### Finding the right strain along [010] under uniaxial stress for the uniaxial stress of Ti6CN5 (P2/m)

Our aim was to tune the strain along [010] under uniaxial stress until the uniaxial stress of Ti6CN5 (P2/m) came within 1.00 GPa of 8.37 GPa. All runs were done in MACE with MACE-MPA-0. Our choice was restricted to the settings we could actually run, which were -3, -1.5, +1.5 and +3 %.

The first run, at +1.5 %, gives 6.31 GPa. Our current value is too low. From physics we expect that more stretching needs more tensile stress. Following that, we chose +3 %, and it gave 12.18 GPa. So the search ends without a match. The results for the neighbouring settings +1.5 % and +3 % bracket 8.37 GPa, but both are outside the tolerance. We report +1.5 %, which is closest with 6.31 GPa. A straight-line estimate between the two gives about +2.0 %.